Selecting the share of Sc replaced by In for a given lattice parameter b in YSc2N3 (Cmcm)

Calculations with PBE in the unnamed code are used to find the share of Sc replaced by In at which the lattice parameter b of YSc2N3 (Cmcm) matches 6.675 Å, with a tolerance of 0.001 Å. Runs were possible at 0, 25, 50, 75 and 100 % only, and the discussion below is confined to these settings.

As a starting point, the calculation at 0 % gives 6.596 Å. With the initial run placed at the end of the range and its result lying below the target, every remaining candidate setting lies on a single side. Of these, 25 % is taken next, and it gives 6.625 Å. From the last two runs, a linear estimate gives about 68 %. Of the available settings, 75 % lies closest, and it yields 6.672 Å. The value moved towards the target but did not reach it. A calculation further along, at 100 %, gives 6.675 Å. The result agrees with the target of 6.675 Å to within the tolerance, so no further runs are required.